Matching a wanted band gap within crystals of space group Cm

Among 8 crystals of space group Cm, we are looking for a band gap of 2.151 eV, within 0.060 eV, calculating one candidate after another with RPBE in GPAW. The crystal structures were relaxed beforehand with PBEsol.

Each candidate's mean atomic mass is known in advance, and the list is below.

```
candidate,mean atomic mass (u)
AlGaIn2Se6,80
Hf2TiVSi8,57
ZnCdHg4S6,98
Ta4Nb2N3,106
Au4Pb2SbAsP2,146
Ni3Pd2Ir3Si8,74
Al3Ga5As4P4,53
TaNbO5,51
```

We lean on earlier results for crystals of space group Cm, in which a higher mean atomic mass mostly goes together with a smaller band gap. First up is ZnCdHg4S6, with a band gap of 0.281 eV. The value is too low, so we went for TaNbO5, which has a lower mean atomic mass of 51 u. It gives 2.143 eV. That matches the target of 2.151 eV, so this crystal is our answer and the search is done.